The aim here is a lattice parameter a of 5.3879 Å for KLiTa2O6 (R3), to within 0.0090 Å, by adjusting the pressure. Each trial is a calculation with PBEsol in VASP. It helps to keep in mind that the calculations cover just 0, 3, 6 and 9 GPa, and nothing beyond these settings.

A first calculation at 6 GPa yields 5.4142 Å. With the current result too high, physics offers a clear hint: pressure usually shortens the lattice parameters. Following that hint, the search moves to 9 GPa, which gives 5.3698 Å. Two adjacent settings, 6 GPa and 9 GPa, produce results on opposite sides of 5.3879 Å, but both are too far from it to count. The search therefore finds no suitable setting. The closest result belongs to 9 GPa, at 5.3698 Å, and linear interpolation between the two puts the target near 7.8 GPa.